Which value of the biaxial strain in the (010) plane brings Ba3SrCu4O8 (Cm) to the wanted mean nearest-neighbour distance

To see where the mean nearest-neighbour distance of Ba3SrCu4O8 (Cm) comes to 2.0968 Å within 0.0030 Å, I varied the biaxial strain in the (010) plane and calculated each case with PBEsol in Quantum ESPRESSO. Any run I do has to be at one of 0, +1, +2 and +3 %, as no other settings are possible.

At +1 %, the first result was 2.0631 Å.

The value so far was too low. Since stretching a crystal usually moves its atoms apart, I knew which side to go to, and the next run at +3 % gave 2.0973 Å. This is close enough to 2.0968 Å, and the search ended with that run.